Controlling the mean nearest-neighbour distance of GaAs (wurtzite) through the biaxial strain in the (0001) plane

We searched for the biaxial strain in the (0001) plane that brought the mean nearest-neighbour distance of GaAs (wurtzite) to 2.499 Å, within 0.002 Å, using PBE calculations performed with the unnamed code. The grid of settings comprised -2.4, -1.2, 0, +1.2 and +2.4 % only.

A first calculation was made at 0 % and gave 2.484 Å. Because stretching a crystal usually moves its atoms apart, and the result up to that point was too low, +1.2 % was chosen next. It gave 2.500 Å. The result met the target of 2.499 Å within the tolerance, so no further runs were made. An interpolation of the results indicated that exactly 2.499 Å would be obtained at roughly +1.13 %.